We search 8 crystals of space group P2/m that contain carbon for a formation energy of -0.75 eV/atom, allowing 0.05 eV/atom. The candidates are calculated one after another with PBEsol, using the unnamed code. From earlier calculations we know the mean nearest-neighbour distance of each candidate. These values are collected below.

| candidate | mean nearest-neighbour distance (Å) |
|---|---|
| Th3B2C3 | 2.059 |
| ZrTa2C3 | 2.237 |
| CrMoTe2C2 | 2.155 |
| CrMoSe2C2 | 2.087 |
| TiTaNb2C4 | 2.195 |
| TaNb2C3 | 2.218 |
| CrMoC2S2 | 2.031 |
| CaZrC4 | 1.652 |

Among crystals of space group P2/m that contain carbon, a larger mean nearest-neighbour distance mostly goes with a lower formation energy, according to earlier results. We use this to choose the next candidate.

1. First, CrMoSe2C2 is calculated. The result is 0.57 eV/atom.
2. Too high. A larger mean nearest-neighbour distance should help, so the next candidate is ZrTa2C3, with a mean nearest-neighbour distance of 2.237 Å. It gives -0.79 eV/atom.

Since this result lies within the tolerance, this crystal is the one sought.